### Determination of the pressure at which Ta3AlCo8 (C2/m) reaches a target density

Objective: find the pressure at which the density of Ta3AlCo8 (C2/m) reaches 11.749 g/cm³ within 0.010 g/cm³. Each run is a PBE calculation in VASP. Runs are available only at the following settings: 0, 1.5, 3 and 4.5 GPa.

The initial calculation at 0 GPa yields 11.702 g/cm³.

The current result is too low. It is known that pressure raises the density. Accordingly, 1.5 GPa is chosen next. Result: 11.777 g/cm³.

0 GPa and 1.5 GPa are neighbouring settings, and the target of 11.749 g/cm³ lies between their results. Neither result is within the tolerance. The closer one is obtained with 1.5 GPa: 11.777 g/cm³. Linear interpolation between the two results reaches the target at about 0.9 GPa.